Search among crystals that contain tin for a target volume per atom

Among 12 crystals that contain tin, we looked for a volume per atom of 14.62 Å³ to within 0.70 Å³, calculating one candidate at a time with PET-OMat-S in UPET.

For each candidate, the mean atomic mass was known beforehand:

| candidate | structure | mean atomic mass (u) |
|---|---|---|
| Ge3Sn2Te5 | C2/m | 109.33 |
| Si5Ge8Sn3 | Cm | 67.35 |
| Cu2AuSn | P3m1 | 110.69 |
| Si2SnC5 | Cm | 29.37 |
| Ge3Sn5 | P-43m | 101.43 |
| Mn4SnN4 | P-43m | 43.83 |
| InPd6Sn | Fm-3m | 109.01 |
| CdCu2SnO4 | P-3m1 | 52.78 |
| Sn2Pb2TeSe3 | I4/mmm | 127.04 |
| GaCuAg5Sn | Amm2 | 98.92 |
| Sn2TeSe | R-3m | 111.00 |
| Ta2MnSnO8 | C2/m | 55.29 |

The choice followed earlier results for crystals that contain tin, in which a higher mean atomic mass was mostly accompanied by a larger volume per atom.

1. For Si2SnC5, the first candidate, the result was 10.92 Å³.
2. This was too low, so a crystal with a higher mean atomic mass came next: Mn4SnN4, whose mean atomic mass is 43.83 u. It gave 13.20 Å³.
3. Joining the last two results by a straight line gave a mean atomic mass of about 52.84 u. We took CdCu2SnO4, the nearest remaining candidate at 52.78 u, and got 15.10 Å³.

That matched the target of 14.62 Å³, and no further crystals were checked.